**Finding a suitable work function among films with (100) faces**

Here the question is which of 11 films with (100) faces reaches a work function of 4.84 eV, within 0.08 eV. The candidates are calculated with r2SCAN+rVV10 in the unnamed code, one at a time. We begin with what is already known. Earlier calculations provide the mean nearest-neighbour distance for every candidate, and these values are collected here.

```
candidate         crystal structure                    film  mean nearest-neighbour distance (Å)
Hf2TaSi2(100)                P4/mbm                  13.6 Å                                2.570
ZrTi5N6(100)                   C2/m                  12.8 Å                                2.086
V8N(100)                   P4_2/mnm                   8.6 Å                                2.196
Al5CoCu(100)                      –  9 Å, Cu at the surface                                2.476
Al5CoRu(100)                      –  9 Å, Ru at the surface                                2.461
NiPdSi2(100)                 Pmn2_1                   5.1 Å                                2.276
Ti2In5(100)                  P4/mbm                  14.9 Å                                2.912
La2Ni2Sn(100)                P4/mbm                  11.2 Å                                2.666
NiGe(100)                      Pnma                   5.3 Å                                2.323
Ru3W3S2O10(100)                   –  10 Å, S at the surface                                1.969
BaSrCa2Sb2O(100)               I4mm                   7.2 Å                                2.762
```

The choice is guided by earlier results for films with (100) faces. In these, a larger mean nearest-neighbour distance mostly comes with a smaller work function.

The search starts with BaSrCa2Sb2O(100), which gives 3.25 eV.

Below the target: a smaller mean nearest-neighbour distance is needed, and V8N(100), at 2.196 Å, gives 4.86 eV.

This crystal therefore meets the target, and the search stops after two runs.